The target is a minimum direct gap of 1.900 eV for WS2 (single layer), within 0.010 eV, and the variable to adjust is the biaxial strain in its plane. Each run was a calculation with PBE in CP2K. Only a fixed set of settings was available for the calculations, namely -1, -0.5, 0, +0.5 and +1 %, so the answer has to be one of these.

I started at 0 %, which gives 1.837 eV. The value is below the target, but with only one result the direction is unclear, so I tried -0.5 % next, which gives 1.906 eV. This is close enough to 1.900 eV to meet the tolerance, and so the search ended. Interpolation between the runs places exactly 1.900 eV at about -0.457 %.